## Screening crystals of space group R3 by Young's modulus

The Young's modulus should be 160.6 GPa, within 7.0 GPa. Candidates: 10 crystals of space group R3, calculated in turn with MACE-MPA-0 in MACE 0.3.16.

The table lists the mean nearest-neighbour distance of each candidate, taken from earlier calculations.

```json
[
  {"candidate": "ScAl2GaSe6", "mean nearest-neighbour distance (Å)": 2.561},
  {"candidate": "LuSc2AlO6", "mean nearest-neighbour distance (Å)": 2.007},
  {"candidate": "Sc2GaInS6", "mean nearest-neighbour distance (Å)": 2.501},
  {"candidate": "Pd3PtSi4", "mean nearest-neighbour distance (Å)": 2.490},
  {"candidate": "Pt3RuSi3Ge", "mean nearest-neighbour distance (Å)": 2.510},
  {"candidate": "KLiNb2O6", "mean nearest-neighbour distance (Å)": 2.004},
  {"candidate": "Pd4SeS7", "mean nearest-neighbour distance (Å)": 2.221},
  {"candidate": "ScAlO3", "mean nearest-neighbour distance (Å)": 1.947},
  {"candidate": "LuGaO3", "mean nearest-neighbour distance (Å)": 2.036},
  {"candidate": "LaSc2AlO6", "mean nearest-neighbour distance (Å)": 2.028}
]
```

In earlier results for crystals of space group R3, mean nearest-neighbour distance and Young's modulus mostly move in opposite directions: a larger mean nearest-neighbour distance goes with a lower Young's modulus. The next candidate is chosen on that basis.

1. First candidate: Pd3PtSi4, Young's modulus 41.3 GPa.
2. Too low. LuGaO3, whose mean nearest-neighbour distance is 2.036 Å, is smaller in mean nearest-neighbour distance and gives 165.1 GPa.

The result is close enough to 160.6 GPa, and the search ends with this crystal.